The aim is to find, among 11 crystals of space group C2/m, a crystal whose maximum zone-centre phonon frequency without LO shift is 435 cm⁻¹, to within 10 cm⁻¹. Candidates are calculated one after the other using PBE+D3(BJ) in VASP 6.6.1. For every candidate, the mean atomic mass is known in advance. Here it is:

```
candidate    mean atomic mass (u)
As2Se3                      77.35
ZrHfSe4                     97.60
Bi2Sb2Te5Se                137.85
P2S3                        31.63
CaCdCl4                     49.05
BiBr3                      112.17
As2Te3                     106.53
As2S3                       49.20
Hf3Se2S4                    91.29
AlCl3                       33.33
ZnCd2Cl6                    55.88
```

The choice here is guided by earlier results for crystals of space group C2/m, where a higher mean atomic mass has mostly come with a lower maximum zone-centre phonon frequency without LO shift.

First up is As2S3, with a result of 340 cm⁻¹.

That is below the target. Next comes P2S3, with a lower mean atomic mass of 31.63 u, and it gives 448 cm⁻¹.

A linear estimate from the last two results points to a mean atomic mass of about 33.74 u. AlCl3, at 33.33 u, is the nearest of those left, and its result is 441 cm⁻¹.

So this is the crystal in question, and the search stops after three runs.